# Matching a wanted electron affinity among sheets that contain selenium

Which of 10 sheets that contain selenium has an electron affinity of 3.679 eV, within 0.060 eV? We calculate the electron affinity of one candidate at a time with LAK in VASP 6.6.1. The atomic positions and cell shapes are relaxed beforehand with PBE+D3(BJ).

The table below shows the band gap of every candidate, taken from earlier calculations.

```
candidate       form  band gap (eV)
Sb4Se5S     2 layers            1.3
HfSeS       2 layers            1.2
GeSn2Se6    2 layers            0.9
SnSeS       3 layers            1.4
In2SeS      2 layers            2.2
Mo2Se3S     2 layers            1.4
HfSe2       2 layers            1.0
Hf2SnSe3S3  2 layers            0.9
WSe2        3 layers            1.3
MoSe2       3 layers            1.1
```

Earlier results for sheets that contain selenium show that those with a larger band gap mostly have a smaller electron affinity. This trend guides the choice of candidates.

The search starts with GeSn2Se6. Its electron affinity is 5.282 eV.

To bring the value down, we try SnSeS, with a band gap of 1.4 eV, which is larger. It returns 5.115 eV.

Too high. We turn to In2SeS, whose band gap is larger at 2.2 eV, and obtain 3.645 eV.

This crystal fits the target, and the search finishes after three runs.